This search looks for the biaxial strain in the (0001) plane that gives Al2Ga3Sb5 (R3m) a mean nearest-neighbour distance of 2.703 Å, within 0.001 Å. All runs use PBE in VASP 6.6.1. Calculations can be done for 0, +1.5, +3 and +4.5 % and for no other settings.

The search starts at 0 %, which gives 2.692 Å. Stretching a crystal usually moves its atoms apart. The value so far is too low. So +1.5 % is tried next. It gives 2.698 Å. Drawing a straight line through the two latest runs points to about +2.8 %. So the next run is at +3 %, which gives 2.700 Å. The last two points on a straight line give about +5.2 % for the target. The run goes to +4.5 %, the nearest option, and gives 2.703 Å. This is within the tolerance. The search ends here.